The question addressed here is at which pressure the lattice parameter c of Sn3Te2Se (I4/mmm) comes to 18.40 Å, allowing a deviation of 0.02 Å. Calculations with r2SCAN, run in VASP 6.6.1, are used to answer it. Because runs are possible only at 0, 1, 2, 3 and 4 GPa, any setting outside this list lies beyond what the data set can address.

At 0 GPa, the starting point, the calculation yields 18.75 Å.

The result up to here was too high. Given that pressure usually shortens the lattice parameters, the appropriate next setting was 2 GPa, and it gave 18.51 Å.

According to a linear estimate based on the last two runs, the target is reached at about 2.9 GPa. The nearest available setting is 3 GPa, where the result is 18.40 Å.

This meets the target of 18.40 Å within the tolerance, and the search stopped after three runs in total.